Among 13 crystals that contain silicon, we look for one whose minimum direct gap is 3.266 eV, give or take 0.200 eV, using LDA in GPAW to calculate one candidate after another. All geometries had first been relaxed with r2SCAN, a different method from the one used here.

The mean atomic masses of all candidates are known from the start:

```
candidate   structure  mean atomic mass (u)
Si3Ge            Cmcm                 39.22
HfSi2GeO8        P3m1                 36.27
Sc2Si2O7         C2/m                 23.46
SiGe3O8          C2/m                 31.16
SiGeO4           Pnc2                 27.45
Mg2SiGeO6          Cm                 24.53
SiGe2            Imma                 57.78
Si2GeSnO8        Imm2                 31.29
Si3Ge2SnN8         C2                 32.88
Si3N4            P31c                 20.04
Si3SnO8          Cmmm                 27.58
SiGe         wurtzite                 50.36
SiSe2          C222_1                 62.01
```

Within crystals that contain silicon, earlier results link a higher mean atomic mass to a smaller minimum direct gap in most cases. That link steers the choice.

1. The search starts with SiGe, whose minimum direct gap turns out to be 0.430 eV.
2. Since the result is too low, the search turns to Mg2SiGeO6, whose mean atomic mass is lower at 24.53 u. Its result is 3.730 eV.
3. A linear estimate from the last two results points to a mean atomic mass near 28.16 u. The closest remaining candidate is Si3SnO8, with 27.58 u, and its result is 3.445 eV.

That matches the target of 3.266 eV within the tolerance, so the search ends with this crystal.